### Setting the volume per atom of Cs2LaTa2O8 (P4/mmm) by varying the strain along [100] under uniaxial stress

For Cs2LaTa2O8 (P4/mmm), we look for the strain along [100] under uniaxial stress that brings the volume per atom to 18.138 Å³, within 0.020 Å³. The runs are done with PBE in VASP 6.6.1. Runs can only be done at -1.6, -0.8, 0, +0.8 and +1.6 %. Nothing in between is available.

A first run at +1.6 % gives a value of 18.361 Å³. We know that stretching a crystal usually gives it more volume. With the value so far too high, the next setting to try is 0 %. It gives 18.171 Å³. Right direction, but too short a step. The run at -1.6 %, further on, yields 17.988 Å³. The target lies between the results at -1.6 % and 0 %, so the next run is at -0.8 %, between them. It gives 18.078 Å³. Between the neighbouring settings -0.8 % and 0 % the result passes 18.138 Å³, yet neither lands within the tolerance. 0 % is nearer, at 18.171 Å³. By straight-line interpolation, the target would be reached at about -0.28 %.